Finding the share of Ga replaced by Al at which GaP (zinc blende) reaches a target entropy at 298 K

This section determines which share of Ga replaced by Al brings the entropy at 298 K of GaP (zinc blende) to 22.46 J/(K·mol of atoms) within 0.20 J/(K·mol of atoms), using PBEsol in VASP. Calculations are available only at 0, 25, 50, 75 and 100 %.

The initial run is made at 50 % and gives 23.77 J/(K·mol of atoms). This is too high, and a single run does not show which direction lowers it, so a second run is made at 25 %. It gives 25.00 J/(K·mol of atoms).

A straight line through the last two runs reaches the target at about 77 %. The nearest available setting is 75 %, which gives 22.52 J/(K·mol of atoms). The result is close enough to 22.46 J/(K·mol of atoms) to lie within the tolerance, so the search stops here.